The question is which of 9 crystals that contain lead has a transverse speed of sound of 1.912 km/s, within 0.080 km/s. I calculated the transverse speed of sound with PBEsol in VASP 6.6.1, one candidate at a time. For each candidate, the mean nearest-neighbour distance is already available from earlier calculations:

| candidate | structure | mean nearest-neighbour distance (Å) |
|---|---|---|
| Ge3PbO8 | Immm | 1.916 |
| SrYPb6 | Fm-3m | 3.442 |
| CaHfTiPbO6 | Pm | 2.017 |
| Si5Pb | P3m1 | 2.393 |
| GePbTeSe | R3m | 2.912 |
| SrTi2PbO6 | Fm-3m | 2.117 |
| LaPd2Pb | P4/mmm | 3.035 |
| SrSn2PbO6 | Pmm2 | 2.150 |
| Sr3PbF8 | Pm-3m | 2.505 |

Looking at earlier results for crystals that contain lead, those with a larger mean nearest-neighbour distance tend to have a lower transverse speed of sound. I used that to pick candidates. The first calculation is for SrSn2PbO6. It gives 3.201 km/s. Since the result is above the target, I picked a crystal with a larger mean nearest-neighbour distance, GePbTeSe with 2.912 Å, and got 1.939 km/s. This one meets the target of 1.912 km/s, so the search ends here after two runs.